# Which pressure gives TaSbO5 (I4mm) the density we want?

For TaSbO5 (I4mm), which pressure gives a density of 4.95 g/cm³, within 0.01 g/cm³? I find out by running PBE calculations in GPAW. Keep in mind that the calculations cover just 0, 1.5, 3, 4.5 and 6 GPa. Values in between were not computed.

I start at 0 GPa and get 4.83 g/cm³. The current result is too low. I use the fact that pressure raises the density to choose the side, and run 3 GPa. The result is 4.95 g/cm³. This is close enough. The answer is 3 GPa, with 4.95 g/cm³.